# Selecting one of the crystals of space group R-3 by its formation energy

The formation energy of 10 crystals of space group R-3 is not yet known. One with -0.6196 eV/atom, within 0.0900 eV/atom, is wanted. They are calculated one at a time with rev-vdW-DF2 in VASP 6.6.1. Earlier calculations give the volume per atom for each candidate. They are listed below.

\begin{tabular}{lr}
\hline
candidate & volume per atom (Å³) \\
\hline
MgTiO3 & 10.3 \\
CrSiTe3 & 27.3 \\
CrSiSe3 & 21.8 \\
GeSbTe3 & 32.4 \\
CdSnP2S6 & 23.1 \\
Ag2ReCl6 & 22.8 \\
TiGeO3 & 14.1 \\
CrSiS3 & 18.6 \\
SiSbS3 & 23.3 \\
Na2ReI6 & 35.7 \\
\hline
\end{tabular}

Earlier results for crystals of space group R-3 show that a larger volume per atom mostly goes with a higher formation energy. This guides the choice among the candidates.

The search starts with GeSbTe3, whose formation energy is -0.0824 eV/atom. This is above the target. A candidate with a smaller volume per atom is needed, and CrSiTe3 (27.3 Å³) is chosen. It gives -0.1255 eV/atom. The value is too high. So the next pick is SiSbS3, whose volume per atom is smaller, at 23.3 Å³. It gives -0.5040 eV/atom. The linear estimate from the last two results is a volume per atom of about 22.1 Å³. Among the remaining candidates, CrSiSe3 is nearest, with 21.8 Å³. The result is -0.4387 eV/atom. The rule of thumb fails for CrSiSe3, since the result moved away from the target. More than the volume per atom plays a role. The search goes on. We are above the target and move to CrSiS3, whose volume per atom of 18.6 Å³ is smaller. This gives -0.7093 eV/atom. This is the crystal sought. The search took five runs.